Which of 11 sheets that contain tellurium has an electron affinity of 4.75 eV, within 0.04 eV? The electron affinity is calculated for one candidate at a time with LDA in GPAW. Before these calculations, all crystal structures had been relaxed with rev-vdW-DF2. The candidates and their band gaps from earlier calculations are listed in the table.

```
candidate                           form  band gap (eV)
Sn4TeSe2S                       2 layers          0.375
GeBi2Te4            parallel, Te over Bi          0.673
Sb4Te5Se                        2 layers          0.291
Sn2TeSe                     single layer          0.406
GeSnTe2                     single layer          0.765
MoTe2            turned 180°, Te over Te          1.059
PbBi2Te4   parallel, Te over a deeper Te          0.522
CrSiTe3                     single layer          0.380
WTe2                parallel, Te over Te          1.074
WTeSe                           2 layers          1.117
WMoTe4                          3 layers          0.875
```

Among sheets that contain tellurium, those with a larger band gap mostly have a smaller electron affinity. Earlier results show this. The search uses it.

1. First comes WTe2, with an electron affinity of 3.87 eV.
2. The result lies below the target. Next is Sn2TeSe, with a smaller band gap of 0.406 eV. It gives 3.82 eV.
3. The rule of thumb fails for Sn2TeSe, since the result moved away from the target. More than the band gap plays a role. The search goes on. To bring the value up, we move to Sn4TeSe2S, which has a smaller band gap (0.375 eV). Its result is 3.98 eV.
4. That is too low. The next candidate has a smaller band gap. It is Sb4Te5Se, at 0.291 eV, and it gives 4.77 eV.

This crystal is the one sought. No further candidates need checking.